Goal: find, among 13 crystals of space group Pmm2, a crystal with a Debye temperature of 552 K, within 10 K. We run MACE-MPA-0 in MACE on one candidate at a time.

Here's the mean atomic mass of each candidate, which we already know:

| candidate | mean atomic mass (u) |
|---|---|
| Pd2SiGe | 78.4 |
| MgCdSeS | 61.9 |
| SrHgPCl | 88.7 |
| Al2GaBSb4 | 77.7 |
| Zn3CdTe2SeS | 84.3 |
| TaPtIrW | 188.0 |
| AlGa2InSb4 | 96.0 |
| TiMoN2 | 43.0 |
| NaLaTi2O6 | 35.4 |
| NbPt2Mo | 144.8 |
| FeNiCuPd | 71.1 |
| TiNbCN | 41.7 |
| ZnFeCo2Ni4 | 59.2 |

So to pick the next candidate, we lean on what earlier results show for crystals of space group Pmm2: those with a higher mean atomic mass mostly have a lower Debye temperature. The first candidate is Pd2SiGe, which gives 297 K. Too low. Next is NaLaTi2O6, whose mean atomic mass is lower at 35.4 u, and it gives 557 K. That matches the target of 552 K within the tolerance, so this crystal is the one we wanted.